**Finding the biaxial strain in the (001) plane that gives Si3Ge (Pm) a chosen volume per atom**

The volume per atom of Si3Ge (Pm) is to be brought to 20.588 Å³, within 0.100 Å³, by choosing the biaxial strain in the (001) plane. PBE calculations in GPAW 26.7.0 are used. Runs can be made at -4.5, -3, -1.5 and 0 % only.

The first run, at 0 %, gives 21.274 Å³. So far the value was too high. The search moved to −1.5 % because stretching a crystal usually gives it more volume. This run gave 20.768 Å³.

The target is still further on. The next run is made at −3 %. It gives 20.275 Å³. The search ended without a suitable setting. The settings −3 % and −1.5 % are neighbours, and the target lies between their results. Neither result is within the tolerance. The closest is −1.5 %, with 20.768 Å³. Linear interpolation places the target of 20.588 Å³ at about −2.0 %.